Search among crystals that contain gallium for a crystal with a specified effective hole mass

We searched 13 crystals that contain gallium for a crystal whose effective hole mass equals 0.29 mₑ to within 0.06 mₑ, calculating one candidate at a time with PBE+D4 in CP2K 2026.2. The table below gives the band gap for each candidate, as obtained in previous calculations.

```
candidate      structure  band gap (eV)
Al3GaSb2AsP           Pm           0.34
Ga2SiO5             Pnma           3.22
AlGa2As2P           Imm2           1.11
AlGa2InAs4         P-4m2           0.37
GaInSe2           P6_3mc           0.37
GaAs         zinc blende           0.37
Ga4AsP3            P-43m           1.25
AlGaCl6               C2           3.58
Ga4TeSeS2            R3m           0.31
AlGa2Sb2P          I-4m2           0.48
AlGa2SbAs2          Imm2           0.44
AlGa2SbAs2         I-4m2           0.32
AlGa2InP4          P-4m2           1.41
```

Earlier results for crystals that contain gallium had shown a tendency for those with a larger band gap to have a larger effective hole mass as well, and the search made use of this.

1. Starting with AlGaCl6, we obtained 1.68 mₑ.
2. As the last result was too high, the search moved to a smaller band gap and took AlGa2InP4 (1.41 eV), giving 0.23 mₑ.

This crystal met the requirement, and the search ended after two runs.